## Finding the pressure that gives CdZnS2 (P-4m2) a chosen volume per atom

The volume per atom of CdZnS2 (P-4m2) is to be brought to 22.019 Å³, within 0.030 Å³, by choosing the pressure. Stillinger-Weber calculations in LAMMPS 22 Jul 2025 are used. Runs can be made at 0, 0.5, 1 and 2 GPa only.

At 0 GPa, the first result is 22.157 Å³.

The result so far was too high. Since pressure lowers the volume per atom, the next run used 0.5 GPa. It gave 22.009 Å³.

This is close enough to the target. The search took two runs in all.